At which share of In replaced by Al does the lattice parameter c of GaIn4Sb3As2 (Cm) come to 17.9131 Å, within 0.0400 Å? We answer this with PET-MAD-S 1.6 calculations in UPET 0.3.1. The search is limited to the settings 0, 37.5, 50, 87.5 and 100 %.

A run at 0 % comes first. It returns 18.3819 Å. An extreme setting was tried first. The value there is too high. Only one direction is left open. Setting 50 % is run next. It yields 17.9205 Å. The result is close enough to 17.9131 Å. No further run is needed.